**Searching among crystals of space group Cm for a chosen Debye temperature**

The aim of this search is to find which of 11 crystals of space group Cm has a Debye temperature of 484.5 K, within 10.0 K. The Debye temperature is calculated with PET-OMAD-S in UPET for one candidate at a time. The volume per atom of each candidate, known from earlier calculations, is listed in the table below.

| candidate | volume per atom (Å³) |
|---|---|
| AlGaIn3Sb5 | 32.14 |
| Ta2SbPS2 | 18.64 |
| YScIn2N4 | 12.66 |
| W2MoSi5Ge | 13.59 |
| Mg4Te3S | 30.25 |
| TaNbBi2 | 22.41 |
| TaVWP3 | 14.24 |
| ScNbSiGeTe8 | 27.24 |
| Si2Ge3C | 18.85 |
| Si3Ge5Sn2 | 23.86 |
| MgZn4HgSe2S4 | 21.71 |

Earlier results suggest a useful rule for crystals of space group Cm: where the volume per atom is larger, the Debye temperature is mostly lower. The search followed this rule in choosing candidates.

1. The first candidate is W2MoSi5Ge, and its Debye temperature comes out as 575.9 K.
2. As this is above the target, the next candidate is Ta2SbPS2, whose volume per atom of 18.64 Å³ is larger. Its calculation yields 309.5 K.
3. The last two results define a straight line that reaches the target at a volume per atom of about 15.32 Å³. Of the candidates not yet calculated, TaVWP3 (14.24 Å³) is closest, and its result is 482.2 K.

Since this lies within the tolerance, the crystal in question is the one sought, and the search stops after three runs.